At which biaxial strain in the (100) plane does W4Mo (Fmmm) attain a density of 17.63 g/cm³, within 0.02 g/cm³? The question was addressed by a series of EAM calculations in LAMMPS. Calculations are available only at -1.5, -1, -0.5 and 0 %.

An initial calculation at 0 % resulted in 17.42 g/cm³. As the result is too low and stretching a crystal usually lowers its density, the search was moved accordingly. With -1 %, 17.63 g/cm³ was obtained. This is within the tolerance of the target, and the search was ended after two runs.